For Ga2TeS (P4/mmm), we seek the pressure giving a Fermi velocity of 9.137 ×10⁵ m/s, with a tolerance of 0.007 ×10⁵ m/s, from PBEsol calculations carried out in VASP. Calculations are available only at 0, 1, 2, 3 and 4 GPa.

The first run, at 1 GPa, gives 9.066 ×10⁵ m/s. Since the result falls short of the target and the direction of change is not yet known, a second run follows at 2 GPa, yielding 9.107 ×10⁵ m/s.

The linear estimate from the last two runs places the target near 2.7 GPa. We run at 3 GPa, the closest available setting, and obtain 9.140 ×10⁵ m/s. With this, the search for 9.137 ×10⁵ m/s is complete after three runs.